## Identification among crystals that contain tantalum of a crystal with a given elastic constant C11

Which of 14 crystals that contain tantalum has an elastic constant C11 of 544 GPa, to within 20 GPa? Candidates are calculated one after another with LDA in GPAW.

The table below shows the formation energy of each candidate, as obtained in earlier calculations.

| candidate | formation energy (eV/atom) |
|---|---|
| TaN (rock salt) | -1.2951 |
| TiTaC2 (P4/mmm) | -0.8707 |
| HfTaC2 (P-3m1) | -0.3996 |
| TaMnAlIr (F-43m) | -0.5809 |
| TaNbC2 (P4/mmm) | -0.6816 |
| Ta3InC (Pm-3m) | -0.0716 |
| TaHg3 (Cu3Au type) | 0.2373 |
| TaW2 (I4/mmm) | -0.1207 |
| Ta3Nb (P4/mmm) | 0.0002 |
| TiTaCN (P4/mmm) | -1.3721 |
| TaNbC2 (P-3m1) | -0.2791 |
| TaNbRuW (F-43m) | -0.1083 |
| TaMoC2 (P-3m1) | -0.1306 |
| TaRuW2 (F-43m) | -0.0283 |

Previous results for crystals that contain tantalum suggest that the elastic constant C11 is mostly lower when the formation energy is higher, and the candidates are chosen accordingly.

TaW2 is taken as the starting candidate, and its elastic constant C11 is found to be 504 GPa.

Too low. The search turns to TaNbC2 (P-3m1), whose formation energy of -0.2791 eV/atom is lower, and finds 535 GPa.

The deviation from the target is within the tolerance, which identifies this crystal as the one sought.